Using r2SCAN in VASP, we searched for the pressure at which the lattice parameter a of AlCuIr (C2/m) came to 8.6756 Å, within 0.0050 Å. Calculations could be done only for the settings 0, 2, 4 and 8 GPa, and no values between or beyond these were available.

The first run, at 4 GPa, gave 8.6487 Å. At this point the value was too low. From physics, pressure usually shortens the lattice parameters. Following this, 2 GPa was run next and gave 8.6782 Å. This met the target of 8.6756 Å within the tolerance, so the search was complete.